Search among crystals of space group R3m for a given minimum direct gap

I searched 9 crystals of space group R3m for a minimum direct gap of 4.31 eV within 0.08 eV. The minimum direct gap of each candidate was computed individually with PBE in ABINIT. I took the structures from an earlier relaxation with r2SCAN.

The search draws on the known mean atomic mass of each candidate, given in this table.

| candidate | mean atomic mass (u) |
|---|---|
| MgZn3O4 | 35.6 |
| CdZnS2 | 60.5 |
| Cs4ZnAsP | 100.4 |
| ZnGaIn3CdO8 | 51.4 |
| ZnAl3GaCdO8 | 32.6 |
| BaTiO3 | 46.6 |
| Zn2TeSe | 84.3 |
| Al2O3 | 20.4 |
| K4ZnAsP | 46.8 |

Among crystals of space group R3m, a higher mean atomic mass has mostly gone with a smaller minimum direct gap in earlier results. This guided the choice of candidates.

A first calculation for CdZnS2 gave 1.32 eV.

With the result too low, a lower mean atomic mass was called for, and Al2O3 (20.4 u) came next, giving 4.34 eV.

That places the crystal within the tolerance, and the search among the candidates ended there.